# Picking one of the crystals that contain lanthanum by its density of states near the Fermi level

Here we ask which of 11 crystals that contain lanthanum comes within 0.020 states/eV per atom of a density of states near the Fermi level of 0.410 states/eV per atom. Calculations with rSCAN in VASP 6.6.1 are run for one candidate after another. For the geometry, we relied on structures that had already been relaxed with PBEsol.

The table below lists the mean atomic mass of each candidate, which is already known.

| candidate | mean atomic mass (u) |
|---|---|
| La2Pd2Bi (P4/mbm) | 139.93 |
| KLaSnBiO6 (F-43m) | 60.17 |
| La2ScTiO6 (Fm-3m) | 46.66 |
| LaGaInNi (Cmmm) | 95.54 |
| LaGaInPd (Cmmm) | 107.47 |
| LaFePO (P4/nmm) | 60.43 |
| LaRu2Ge2 (I4/mmm) | 97.26 |
| La2AlRuO6 (P4/mmm) | 50.19 |
| LaMn2Ge2 (I4/mmm) | 78.81 |
| Ca3La3Sn2 (Pmmm) | 96.80 |
| La2NbZnO6 (P4/mmm) | 53.21 |

Earlier results show that, for crystals that contain lanthanum, the density of states near the Fermi level is mostly higher where the mean atomic mass is higher. This is the rule we use to pick candidates. Our first calculation is for KLaSnBiO6, with a result of 0.105 states/eV per atom. The result is below the target. We therefore move to a higher mean atomic mass and try Ca3La3Sn2 (96.80 u), which gives 0.898 states/eV per atom. A linear estimate from the last two results suggests a mean atomic mass of roughly 74.26 u. LaMn2Ge2, with 78.81 u, is the nearest candidate left, and its result is 0.769 states/eV per atom. Too high. The next candidate should have a lower mean atomic mass, so we pick LaFePO, with 60.43 u, and get 0.406 states/eV per atom. So this crystal is the one we were searching for, and we can stop here.